To find which of 12 crystals that contain rhodium had a density of 9.11 g/cm³ (tolerance 0.30 g/cm³), I calculated the density candidate by candidate using GPAW with r2SCAN. I already had the mean atomic mass for all candidates:

```
candidate            mean atomic mass (u)
TiAlRh2 (P4/mmm)                     70.2
ScRh3B (Pm-3m)                       72.9
LaRhSi3 (I4mm)                       65.2
AlRh (CsCl type)                     64.9
Rh2P (antifluorite)                  78.9
LiScRhSb (F-43m)                     69.1
HfRhSi (P-62m)                      103.2
TaRh3 (Cu3Au type)                  122.4
Rh2IrSn (I4/mmm)                    129.2
Ga3Rh (Cu3Au type)                   78.0
LiRh (WC type)                       54.9
Ta2Cu5Rh (Amm2)                      97.8
```

I relied on a trend seen in earlier results for crystals that contain rhodium: a higher mean atomic mass mostly came with a higher density. I started with Ta2Cu5Rh, which gave 11.96 g/cm³. The result was above the target, so the next candidate needed a lower mean atomic mass. I chose ScRh3B (72.9 u), which gave 8.77 g/cm³. Joining the last two results with a straight line gave about 75.6 u for the mean atomic mass needed. I picked Ga3Rh (78.0 u), the nearest one left, and got 8.75 g/cm³. The step to Ga3Rh led away from the target, against expectation, so the mean atomic mass did not tell the whole story. The search continued. Since the value was too low, I went for Rh2P, with a higher mean atomic mass of 78.9 u. It came out at 9.28 g/cm³. The result was within the tolerance, so the search among the crystals ended here after four runs.